Runs with PET-MAD-S 1.6 in UPET 0.3.1 are used to pin down the pressure at which the mean nearest-neighbour distance of KF (rock salt) equals 2.56 Å, to within 0.01 Å. For reference, the available settings are 0, 4, 8 and 12 GPa, and no others.

Starting at 0 GPa, the result is 2.66 Å. Current result too high. Physically, pressure usually brings the atoms closer together. That points towards 8 GPa, which returns 2.53 Å. Since the results at 0 GPa and 8 GPa bracket the target, we try 4 GPa, which lies between them, and get 2.58 Å. Closing this one unmatched. 4 GPa is the closest result (2.58 Å), but like its neighbour it sits outside the tolerance. Since 2.56 Å lies between the results for 4 GPa and 8 GPa, a straight-line estimate puts it at about 5.6 GPa.